The question addressed was at what share of Hg replaced by Zn the volume per atom of Hg3Te2S (P3m1) would be 30.1 Å³, with a tolerance of 0.4 Å³. It was answered by a series of PBE calculations in GPAW. The calculations were restricted to 0, 11.1, 44.4, 77.8 and 100 %, and no other settings were available.

Starting at 0 %, the calculation gave a value of 33.4 Å³. Because the opening run sat at an extreme of the range and its result exceeded the target, the search continued from the one side left open. Setting 44.4 % was tried next and yielded 30.0 Å³. As this was within the tolerance, the search stopped at that point.